Exercise: at which share of Zr replaced by V does the lattice parameter c of ZrWSi (P-62m) reach 3.261 Å, within 0.020 Å? Calculations with r2SCAN in VASP answer this. Runs are possible only at 0, 33.3, 66.7 and 100 %.

Start at 100 %: the result is 3.146 Å. Since the first run sat at the end of the range and came out too low, the search can move in one direction only. Step: 66.7 %, giving 3.263 Å.

This matches 3.261 Å within the tolerance, which ends the search. Exactly 3.261 Å would lie at about 67.3 %, by interpolation between the runs.